The aim of this experiment is to find the biaxial strain in the (001) plane at which Ta2VMoC4 (C2/m) has a density of 10.899 g/cm³, with a tolerance of 0.020 g/cm³. The runs use r2SCAN in VASP. Calculations are available only at the following settings: -1, 0, +1 and +2 %.

At 0 %, the starting point, the calculation gives 11.053 g/cm³. The value so far is too high. Since stretching a crystal usually lowers its density, the next run moves to +1 %, which gives 10.899 g/cm³. That is within the tolerance, and no further run is needed.